Which of the crystals that contain boron has the wanted volume per atom

This search runs through 12 crystals that contain boron, one calculation at a time, until one has a volume per atom of 17.110 Å³, within 0.300 Å³. All calculations use SevenNet-0 in SevenNet.

The mean atomic mass of every candidate is already known and is listed in the table below.

```
candidate	structure	mean atomic mass (u)
Y2Al3BN6	Cm	29.5
GaAg2BC2	P-6m2	53.4
HfTiTaNbB8	Pmmm	48.9
WB3	R-3m	54.1
MnFe2NiB4	Pm	33.6
AlInB2N4	P3m1	27.4
Al2InBN4	P-42m	29.5
NbBO4	I4_1/amd	28.0
Nb4BP2C	P-3m1	57.0
Al3BSb2As2	Pmm2	60.6
CuBSe2	I-42d	58.1
YZrB4	Immm	37.2
```

In earlier results for crystals that contain boron, the mean atomic mass and the volume per atom have mostly risen together, so that a higher mean atomic mass meant a larger volume per atom. The search follows this trend.

For YZrB4, tried first, the volume per atom is 11.081 Å³. Since the value falls short, the search moves to Nb4BP2C, whose mean atomic mass of 57.0 u is higher. It gives 14.216 Å³. Too low, so we move to a higher mean atomic mass. The choice is Al3BSb2As2, whose mean atomic mass is 60.6 u, and its result is 23.351 Å³. A linear estimate from the two latest results suggests a mean atomic mass of roughly 58.1 u. Among those not yet tried, CuBSe2 is nearest, with 58.1 u. Its result is 17.274 Å³. The target of 17.110 Å³ has now been reached closely enough, and this crystal ends the search after four runs.